### How the change in volume per atom of Ta (bcc) depends on pressure

At what pressure does the change in volume per atom of Ta (bcc) come to −6.65 %, to within 0.20 %? I looked for it with PBEsol, run in Quantum ESPRESSO 7.5. The runs are limited to 4, 8, 12 and 16 GPa.

I started at 4 GPa. That gives −1.88 %. Since the first run already used a setting at the end of the range, there was nowhere to go but back. Its value had been too high. I moved to 8 GPa. That run gives −3.60 %. A linear estimate through the last two runs points to about 15.1 GPa. 16 GPa is the nearest setting available, and it gives −6.67 %. That result meets the target within the tolerance. No further runs are needed.

For reference, this is the full list of runs in order.

| pressure (GPa) | change in volume (%) |
|---|---|
| 4 | −1.88 |
| 8 | −3.60 |
| 16 | −6.67 |